I want to find the share of Pb replaced by Ba at which the mean nearest-neighbour distance of PbO (Pbcm) reaches 2.291 Å, within 0.010 Å, using SevenNet-l3i5+D3(BJ) calculations in SevenNet. Runs are possible at 0, 25, 50, 75 and 100 % and at no other setting.

At 75 % the result is 2.541 Å.
That is too high, and one run does not tell me which way to go, so I made a second run at 100 %. It gives 2.784 Å.
The linear estimate from the last two runs is about 49 %. I used 50 %, the closest setting, and got 2.437 Å.
By a straight line through the last two results, the target lies at about 29 %. I ran the nearest setting, 25 %, and got 2.294 Å.
Close enough to 2.291 Å. Search done.